Target: a lattice parameter c of 18.789 Å ± 0.080 Å for NaYS2 (R-3m). Runs with PBEsol in GPAW vary the share of Na replaced by Li until the target is met. Runs are possible only at 0, 33.3, 66.7 and 100 %.

The first run, at 33.3 %, gives 19.258 Å. This exceeds the target, but one result cannot say which way to move. A second run at 100 % gives 18.227 Å. By a straight line through the two latest runs, the target falls at about 64 %. The closest setting, 66.7 %, yields 18.743 Å. The value falls within the tolerance. No further run is needed.